The aim is to find the biaxial strain in the (001) plane that gives SrLuCuS3 (Cmcm) a density of 5.35 g/cm³, to within 0.02 g/cm³. We run calculations with PBE in GPAW to find it. Only the following settings are possible for the runs: -1.5, 0, +1.5 and +3 %.

We start at 0 %. The result is 5.46 g/cm³.

The result was too high, so the setting had to change. From physics, stretching a crystal usually lowers its density. This points to +1.5 %, which gave 5.34 g/cm³.

This is within the tolerance of the target, so the search ends.